The target is a formation energy of 0.49 eV/atom, with a tolerance of 0.10 eV/atom, among 10 crystals of three elements. Each candidate is calculated in turn with RPBE in SIESTA 5.4.2. The table below lists the volume per atom of each candidate, taken from earlier calculations.

| candidate | structure | volume per atom (Å³) |
|---|---|---|
| Mg2CdPb | Pmm2 | 25.3 |
| Hf2Sn3O10 | R-3m | 11.7 |
| Ni3Sn2S2 | R-3m | 17.6 |
| ZrSiO4 | Pmc2_1 | 15.4 |
| BaGa4Cu3 | P4/mmm | 20.3 |
| AlInO3 | R3c | 10.8 |
| InBiF4 | Cmmm | 22.5 |
| Ge2SnPb | P-4m2 | 33.5 |
| ScGaO3 | R3m | 12.3 |
| Cd3TeC | Pmmm | 24.5 |

For crystals of three elements, earlier results suggest that the formation energy is mostly higher where the volume per atom is larger. Candidates are chosen with this in mind.

1. For BaGa4Cu3, the first candidate, the result is -0.17 eV/atom.
2. That is too low, so a crystal with a larger volume per atom comes next: Cd3TeC, with 24.5 Å³. It gives 0.50 eV/atom.

Here the search is complete. This is the crystal that matches 0.49 eV/atom.